Searching crystals that contain phosphorus for a crystal with the wanted minimum direct gap

The question is which of 12 crystals that contain phosphorus has a minimum direct gap of 0.773 eV, within 0.050 eV. I calculate the minimum direct gap with PBE+D3(BJ) in Quantum ESPRESSO, one candidate at a time. For the structures, I rely on relaxations done with PBE before the present calculations.

Each candidate's mean atomic mass, already known beforehand, is in the table below.

```
candidate   structure  mean atomic mass (u)
GaAlP2            R3m                  39.7
KZn4PO3         P-6m2                  42.2
InBSbP            R3m                  69.6
Al2AsP            R3m                  40.0
Bi4PBrO4         C2/m                 101.1
Al3BP4          P-43m                  27.0
Al4Sb2AsP          Pm                  57.2
AlB5P6             Cm                  22.2
Al4SbAsP2         R3m                  45.8
Bi4PIO4          C2/m                 105.8
GaBP2             R3m                  35.6
Al5SbAs2P2        R3m                  46.8
```

The choice follows a trend from earlier results for crystals that contain phosphorus: a higher mean atomic mass mostly comes with a smaller minimum direct gap.

I start with Al3BP4, which gives 1.330 eV. Too high, so I move to a higher mean atomic mass. Al4Sb2AsP has 57.2 u and comes out at 0.798 eV. So the answer is Al4Sb2AsP, with 0.798 eV.